# Which of the crystals of space group R-3m comes closest to the wanted elastic constant C11

The goal is an elastic constant C11 of 528 GPa, within 9 GPa, among 12 crystals of space group R-3m. The candidates are calculated one by one with SevenNet-l3i5 in SevenNet 0.13.0. From previous calculations we already know the volume per atom of each candidate. These values are listed here.

```
candidate   volume per atom (Å³)
Mg2AlGa3O8                 10.53
Mn2ZnNi4Si                 11.70
HgPt6Sn                    17.00
Eu2TeSe                    32.43
Hf2Ti2CN3                  10.90
MgGeN2                      9.79
ZnSiN2                      8.88
Zr2NO                      12.33
Mg4Zn3O7                    9.88
Hf2Ti6C5                   13.14
CrMoC2                      9.57
Zr4HfN5                    12.16
```

Since earlier results for crystals of space group R-3m show that those with a larger volume per atom mostly have a lower elastic constant C11, we let the volume per atom guide which candidate comes next.

Starting with CrMoC2, the elastic constant C11 is 463 GPa.

Because the result is too low, we choose ZnSiN2 next, whose volume per atom of 8.88 Å³ is smaller. Its value is 533 GPa.

This is the crystal we were looking for, so the search ends here, after two runs.